Which of these 10 crystals that contain tantalum has a longitudinal speed of sound of 6.71 km/s, within 0.07 km/s? We calculate the longitudinal speed of sound one candidate at a time, using SevenNet-0 in SevenNet 0.13.0.

The table lists the volume per atom for each candidate, from earlier calculations.

| candidate | volume per atom (Å³) |
|---|---|
| NaTa2Ag3Sb2O12 (R3) | 12.341 |
| TaVN2 (Amm2) | 10.089 |
| TaCo5IrMo (Amm2) | 12.338 |
| TaNb3N4 (P-6m2) | 10.887 |
| TaNbV2O10 (P4) | 13.997 |
| Ta2VCN2 (P3m1) | 10.650 |
| LaLuTa2O8 (C2) | 13.037 |
| BaSrTa2O6 (Fm-3m) | 13.819 |
| TiTaSiC (R3m) | 13.421 |
| TaNbC2 (P4/mmm) | 11.344 |

Earlier results on crystals that contain tantalum are used here. In that group, the longitudinal speed of sound is mostly lower where the volume per atom is larger.

1. Start: BaSrTa2O6, with a longitudinal speed of sound of 5.75 km/s.
2. Below target. Next candidate: TaNbC2, whose volume per atom is smaller at 11.344 Å³. Result: 6.68 km/s.

The target was 6.71 km/s. This crystal meets it, so the search stops.